**Tuning the mean nearest-neighbour distance of Sb2Te3 (single layer) by biaxial strain in its plane**

The aim is to find the biaxial strain in its plane at which the mean nearest-neighbour distance of Sb2Te3 (single layer) reaches 3.047 Å, within 0.002 Å. Calculations with PBE in GPAW are used to answer this. Calculations are available only at -2, -1, 0, +1 and +2 %, so the question can be answered only for these settings.

At +2 %, the initial calculation yields 3.067 Å.

As the result is too high and stretching a crystal usually moves its atoms apart, the search moves to +1 %. That run gives 3.057 Å.

The last two runs, joined by a straight line, point to roughly 0.0 %. Since 0 % is the nearest setting available, it is calculated next and gives 3.047 Å.

In total three runs were needed, as this result falls within the tolerance.